### Crystals of two elements: selection by longitudinal speed of sound

A search was made among 11 crystals of two elements for a longitudinal speed of sound of 3.52 km/s, within 0.10 km/s, with each candidate calculated in turn using MS2 in GPAW 26.7.0. For all candidates, the mean atomic mass was available beforehand. The values are listed below.

```
candidate,mean atomic mass (u)
AlSb (zinc blende),74.4
NiO (rock salt),37.3
NbMo (CsCl type),94.4
CdSe (wurtzite),95.7
InP (zinc blende),72.9
CeS (rock salt),86.1
PbSe (rock salt),143.1
Mg2Ge (antifluorite),40.4
NbC (rock salt),52.5
PbS (rock salt),119.6
GaSb (zinc blende),95.7
```

Earlier results for crystals of two elements showed that those with a higher mean atomic mass mostly had a lower longitudinal speed of sound, and this guided the choice of candidates.

For NiO, the first candidate, the calculated longitudinal speed of sound was 7.02 km/s. The value lay above the target, so the search moved to a higher mean atomic mass. For CdSe, with 95.7 u, the calculation gave 3.56 km/s. With this result the search was complete, as the crystal met the target.